So, for NaTaO3 (cubic perovskite): which pressure brings its band gap to 2.28 eV, to within 0.01 eV? We'll work it out with LDA, using GPAW 26.7.0. We can only run it at 0, 4, 8 and 16 GPa, so those are the settings to pick from.

We start at 0 GPa and get 2.25 eV. Too low on the first try, and that was at the end of the range, so there is nothing further in that direction. We go to 8 GPa, which comes out at 2.32 eV. A linear estimate based on the last two runs says about 3.4 GPa. The nearest setting we have is 4 GPa, giving 2.29 eV. 4 GPa works, giving 2.29 eV. We needed three runs to get there.